What pressure puts the maximum zone-centre phonon frequency without LO shift of Si (R-3) at 505 cm⁻¹? Within 2 cm⁻¹ is good enough. We try settings one by one with SCC-DFTB in DFTB+. The choices are 0, 2.5, 5 and 7.5 GPa. Those are the only settings we can run.

We start at 0 GPa. That gives 484 cm⁻¹. The first run used the extreme setting. Its value came out too low. That leaves one direction. We try 5 GPa and get 504 cm⁻¹. This one is within the tolerance. So we are finished. It took two runs.